The question is at which biaxial strain in the (001) plane the phonon-limited electron mobility at 300 K normal to the strained plane of CaTe (rock salt) reaches 90.4 cm²/(V s), within 2.0 cm²/(V s). This is answered by calculations with PBEsol in Quantum ESPRESSO. Mobilities combine HSE06 bands (VASP) with GGA electron–phonon couplings (Quantum ESPRESSO). It should be kept in mind that calculations are possible at -1, 0, +1 and +2 % and at no other settings.

A first calculation was made at +2 %, giving 76.1 cm²/(V s).
The first run was made at an extreme of the available settings, and its result was too low. Only settings on one side therefore remain, so 0 % was tried next. This gave 94.3 cm²/(V s).
The target is bracketed by 0 % and +2 %. At +1 %, which lies between them, 85.1 cm²/(V s) is obtained.
No available setting reaches the target of 90.4 cm²/(V s) within tolerance. It is bracketed by the neighbouring settings 0 % and +1 %, of which 0 % is closer, with 94.3 cm²/(V s). From a straight line between the two results, the target would be met at about +0.4 %.